Searching crystals that contain ruthenium for a target density of states near the Fermi level

This page records a search among 13 crystals that contain ruthenium for a density of states near the Fermi level of 0.265 states/eV per atom (tolerance 0.040 states/eV per atom). Calculations were done one by one with LDA in SIESTA. I used structures that had already been relaxed with PBEsol.

The table below lists the mean atomic mass of each candidate, which was already known.

| candidate | structure | mean atomic mass (u) |
|---|---|---|
| MgZrRuSn | F-43m | 83.8 |
| Ti2Ta2NiRu5 | P4mm | 102.2 |
| Ni2RuSi6 | I4/mmm | 43.0 |
| NiRu3Si4 | Pm | 59.3 |
| CoRu3Mo3 | R3m | 92.9 |
| NiPtRu2 | P3m1 | 114.0 |
| RhRu3 | P-6m2 | 101.5 |
| Ba2TaRuO6 | P4/mmm | 65.3 |
| Ru4N3 | I4/mmm | 63.8 |
| Co3Ru4 | R-3m | 83.0 |
| AgRu | P4/mmm | 104.5 |
| MnNi2Pt3Ru2 | Cmmm | 120.0 |
| NbAl4Ru5 | P4/m | 70.6 |

In earlier results for crystals that contain ruthenium, the density of states near the Fermi level is mostly higher when the mean atomic mass is higher. This trend guides the choice. The first candidate is NbAl4Ru5, and its density of states near the Fermi level comes out as 0.569 states/eV per atom. That is too high, so next is a crystal with a lower mean atomic mass: NiRu3Si4, with 59.3 u. It gives 0.427 states/eV per atom. A straight line through the last two results puts the target at a mean atomic mass of about 46.4 u. The nearest candidate left is Ni2RuSi6 (43.0 u), and it gives 0.273 states/eV per atom. This is the crystal I was looking for, so the search ends here.